## Mg2TiO4 (spinel): reaching a target lattice parameter a by varying the pressure

For Mg2TiO4 (spinel), the pressure is changed until the lattice parameter a comes to 8.247 Å, within 0.007 Å. Method: PBEsol. Program: the unnamed code. Runs are available only at 0, 2.5, 5, 7.5 and 10 GPa.

First run: 5 GPa, giving 8.298 Å.

So far the value is too high. The search moves to 7.5 GPa because pressure usually shortens the lattice parameters. Result: 8.261 Å.

Still short of the target, in the right direction. The next run is at 10 GPa, giving 8.226 Å.

Result: no setting found. The target, 8.247 Å, sits between the values for the neighbouring settings 7.5 GPa and 10 GPa. 7.5 GPa is nearest with 8.261 Å. A linear estimate places 8.247 Å at about 8.5 GPa.